For ZrTiGe2O8 (P2), the aim was to find the biaxial strain in the (001) plane at which the in-plane stress came to 1.53 GPa, to within 0.30 GPa. This was done by calculations with PBE, using VASP 6.6.1. Only the settings -1.5, -0.75, +0.75 and +1.5 % were open to calculation.

Starting at +1.5 %, the calculation gave 3.19 GPa.
The current result was too high. As more stretching needs more tensile stress, the setting was moved to +0.75 %, where the value came out at 1.65 GPa.
With this value inside the tolerance, the search was complete after two runs.